We ask at which share of N replaced by P the lattice parameter a of GaN (wurtzite) reaches 3.841 Å, within 0.030 Å. PBEsol calculations in the unnamed plane-wave code answer this. Calculations are available only at 0, 16.7, 66.7, 83.3 and 100 %.

Run one uses 16.7 % and gives 3.291 Å. The result is too low. To find the direction, we run at 83.3 % and obtain 3.720 Å. The value moved the right way but not far enough. Going on to 100 % gives 3.833 Å. This value is close enough to 3.841 Å. The search is complete after three runs.